At what thickness of a film with (10-10) faces does the mean nearest-neighbour distance of ZnO (wurtzite) come to 1.9554 Å, within 0.0030 Å? This is settled by calculations with PBE in SIESTA. Calculations are available only at 5.7, 8.5, 11.4 and 14.2 Å.

The first run, at 5.7 Å, gives 1.9069 Å.
The value from the first run, made at an extreme setting, lies below the target. With the search thus confined to one side, 11.4 Å follows and gives 1.9469 Å.
Continuing in the same direction, the run at 14.2 Å gives 1.9571 Å.
With this value inside the tolerance, no further runs are needed.